For Mo2Se3S (P-6m2), the biaxial strain in the (0001) plane is sought at which the mean nearest-neighbour distance equals 2.497 Å to within 0.001 Å. The calculations employ PBE+D3(BJ) and were run in VASP. It should be noted that results can be obtained only at -1.5, -0.75, 0, +0.75 and +1.5 %.

The initial run was made at +0.75 % and produced 2.492 Å. Because stretching a crystal usually moves its atoms apart, a value that is too low indicates which side of the range to pursue. The run at +1.5 % was chosen on that basis and yields 2.497 Å. This value agrees with the target of 2.497 Å within the tolerance, and the search ends here.